We ask what share of Sc replaced by Ti brings the product of resistivity and mean free path of ScRu (CsCl type) to 12.28 ×10⁻¹⁶ Ω m², allowing a deviation of 0.40 ×10⁻¹⁶ Ω m². The answer is sought through calculations with PBEsol in VASP 6.6.1. The calculations, however, can be carried out only at the settings 0, 33.3, 66.7 and 100 %, and the answer must therefore be sought among these values.

Starting at 33.3 %, one obtains 7.93 ×10⁻¹⁶ Ω m². The result falls short of the target. With only one run it is not yet known which way the setting should change, so a second run follows at 0 %, and it yields 6.31 ×10⁻¹⁶ Ω m². Going the other way, since the last step led away from the target, we try 66.7 % and obtain 12.38 ×10⁻¹⁶ Ω m². With this value inside the tolerance, the search comes to an end.